Runs with mBJ in VASP 6.6.1 are used to locate the biaxial strain in the (0001) plane at which the band gap of ZnGeN2 (R3m) equals 0.195 eV, within 0.020 eV. The crystal structures were relaxed beforehand with LDA. Runs can be set up at -1.6, -0.8, 0 and +0.8 %. Intermediate settings are not possible.

First run at 0 %: 0.248 eV.

The value is above the target, and the direction is not yet known. Second run at -0.8 % gives 0.333 eV.

Straight-line estimate: +0.50 %. Next run at the nearest available setting, +0.8 %. Result 0.166 eV.

Between 0 % and +0.8 % there is no further setting, and the target 0.195 eV lies between their results without either being within tolerance. Nearest result: 0.166 eV, from +0.8 %. Estimated crossing by straight line: about +0.52 %.